**Dependence of the Fermi velocity of TiFe2Sn (Heusler) on biaxial strain in the (001) plane**

For TiFe2Sn (Heusler), the biaxial strain in the (001) plane is sought that gives a Fermi velocity of 1.539 ×10⁵ m/s, with a tolerance of 0.004 ×10⁵ m/s. All runs use PBEsol in FLEUR MaX-R8.1. The structures used here come from an earlier relaxation carried out with r2SCAN. Only the settings -2.4, -1.6, -0.8 and 0 % are available for the calculations.

First setting: 0 %. Result: 1.527 ×10⁵ m/s.
Since the result at the extreme setting was already too low, the search continues on the one remaining side with −0.8 %, which gives 1.538 ×10⁵ m/s.
This is within the tolerance, and the search ends.